## Search over biaxial strain in the plane normal to [001] for a target pressure in ZrS2 (CdI2 type)

Calculations with PBEsol in the unnamed plane-wave code serve to locate the biaxial strain in the plane normal to [001] at which ZrS2 (CdI2 type) reaches a pressure of −1.57 GPa, within 0.20 GPa. The available settings were limited to -3, -2.5, -2, -1.5, -1, +0.5, +1, +1.5, +2, +2.5 and +3 %.

The search begins at +2 %, with a result of −2.09 GPa. It is known that stretching a crystal lowers the pressure in it. With the current value too low, this points to +0.5 %, and the result there is −0.55 GPa. According to a straight line through the two latest runs, the target should be met near +1.49 %. The nearest setting, +1.5 %, gives −1.60 GPa. With this value inside the tolerance, the search stops after three runs.